Matching a prescribed bulk modulus within a set of crystals of space group P-6m2

Using the unnamed code with PBEsol, I determine which of 9 crystals of space group P-6m2 has a bulk modulus of 146 GPa, to within 9 GPa, by calculating one candidate after another.

For each candidate the mean nearest-neighbour distance is available from earlier calculations and is listed here.

| candidate | mean nearest-neighbour distance (Å) |
|---|---|
| Ti5C2N3 | 2.14 |
| Ni2SeS | 2.39 |
| Hf4BiAsP2 | 2.62 |
| NbAlMoC | 2.29 |
| Zr2TiNbN4 | 2.19 |
| LaScIn2O6 | 2.17 |
| V2W3C5 | 2.14 |
| Ta2VN3 | 2.15 |
| HfNbV2N4 | 2.10 |

Guide for the search: among crystals of space group P-6m2, earlier results show that a larger mean nearest-neighbour distance mostly comes with a lower bulk modulus.

I start with HfNbV2N4. Its bulk modulus comes out as 317 GPa. The value is above the target. I move to NbAlMoC, whose mean nearest-neighbour distance is larger (2.29 Å), and obtain 194 GPa. I estimate with a straight line through the last two results that the target lies at a mean nearest-neighbour distance of about 2.36 Å. The nearest remaining candidate, Ni2SeS (2.39 Å), gives 148 GPa. This crystal is the one I was looking for, so the search ends here.